## Dependence of the density of Cu3TeS3Cl (R3m) on biaxial strain in the (10-10) plane

This search determines the biaxial strain in the (10-10) plane that brings the density of Cu3TeS3Cl (R3m) to 4.61 g/cm³ (tolerance 0.01 g/cm³). Each run is a PBE calculation in VASP. Runs are available only at -2.4, -1.6, -0.8 and 0 %.

A first calculation at 0 % yields 4.53 g/cm³. The result so far is too low. Since stretching a crystal usually lowers its density, the next run uses -1.6 %, which gives 4.61 g/cm³. This meets the target of 4.61 g/cm³ within the allowed deviation. No further runs are needed.